At which thickness of a film with (11-20) faces does CdTe (wurtzite) have a minimum direct gap of 1.57 eV, within 0.02 eV? We answer this question with PBE calculations in the unnamed plane-wave code. Only the settings 7, 9.3, 11.7 and 14 Å are open to us for calculations.

The search starts at 14 Å, where the result is 1.29 eV. I start at one end of the range, and the result falls short. This leaves settings on one side only. With 9.3 Å, the value becomes 1.58 eV. The search stops here, with two runs in total, because this value matches 1.57 eV closely enough.